Using VASP with r2SCAN+D3(BJ), we search for the biaxial strain in the (001) plane at which GaIn3TeSe3 (Pm) reaches a minimum direct gap of 1.1 eV, within 0.1 eV. Calculations are available only at the following settings: -2.25, -1.5, -0.75 and 0 %.

The first run, at -1.5 %, gives 0.9 eV. This is too low, and a single run does not show which way to go. So a second run is made at 0 %. It gives 0.7 eV. Moving in that direction made things worse, so we try -2.25 % on the opposite side and obtain 1.1 eV. The search therefore ends after three runs, since the result is within the tolerance.